Calculations with PET-OMat-S in UPET are used to identify the biaxial strain in its plane that brings the mean nearest-neighbour distance of WMoS4 (single layer) to 2.4288 Å, within 0.0008 Å. Only the settings 0, +0.75, +1.5 and +2.25 % are accessible to calculation.

The first run, at 0 %, gives 2.4138 Å. It is known that stretching a crystal usually moves its atoms apart. As the value at this stage is too low, the search proceeds to +1.5 %, which gives 2.4237 Å.

A straight line fitted to the last two values meets the target at approximately +2.27 %. The run at +2.25 %, the setting closest to this estimate, returns 2.4290 Å. The run at +2.25 %, giving 2.4290 Å, satisfies the target of 2.4288 Å after three runs.

The runs described above are listed in the following table in the order in which they were carried out.

| strain (%) | mean nearest-neighbour distance (Å) |
|---|---|
| 0 | 2.4138 |
| 1.5 | 2.4237 |
| 2.25 | 2.4290 |